I looked for a crystal among 8 films that contain gallium with an ionisation energy of 4.490 eV, give or take 0.080 eV. Each candidate was calculated in turn with rev-vdW-DF2 in VASP. Structure relaxation was done earlier with PBEsol, and I kept those structures here. I collected the band gap of the candidates from earlier calculations in this table:

| candidate | crystal structure | film | band gap (eV) |
|---|---|---|---|
| Ga2O3(0001) | R-3c | 13.5 Å | 2.8 |
| Y2ScGaN4(010) | Cm | 8.1 Å | 0.6 |
| GaAs(110) | zinc blende | 16.1 Å | 0.7 |
| GaP(110) | – | 10 Å, P at the surface | 0.9 |
| Sc2GaN3(10-10) | P-3m1 | 8.1 Å | 0.8 |
| LuGaO3(001) | C2/m | 17.9 Å | 1.7 |
| GaAlN2(11-20) | P3m1 | 9.4 Å | 2.3 |
| AlGa2As3(100) | Imm2 | 10.1 Å | 0.7 |

I chose the next candidate using a trend from earlier results for films that contain gallium: where the band gap is larger, the ionisation energy is mostly higher as well. First candidate: Ga2O3(0001), with 7.161 eV. Since the result is above the target, I picked Sc2GaN3(10-10), with a smaller band gap of 0.8 eV. Its result is 4.480 eV. This crystal fits the target within the tolerance, and I stopped the search after two runs.